Finding the pressure at which TiC (rock salt) reaches a given product of resistivity and mean free path

Using r2SCAN in the unnamed code, we search for the pressure at which the product of resistivity and mean free path of TiC (rock salt) lies within 0.010 ×10⁻¹⁶ Ω m² of 23.150 ×10⁻¹⁶ Ω m². Only the settings 0, 3, 6 and 9 GPa are open to calculation, so the search proceeds over this list alone.

A first calculation at 0 GPa yields 23.390 ×10⁻¹⁶ Ω m².

The first run sat at the very edge of the available settings, and its value came out too high. That leaves only one direction in which to move, so the next run uses 6 GPa. The result is 23.234 ×10⁻¹⁶ Ω m².

If the last two results are joined by a straight line, the target falls at about 9.2 GPa. We calculate at 9 GPa, the available setting nearest to it, and get 23.143 ×10⁻¹⁶ Ω m².

That is close enough to 23.150 ×10⁻¹⁶ Ω m² to meet the tolerance, and the search is therefore finished.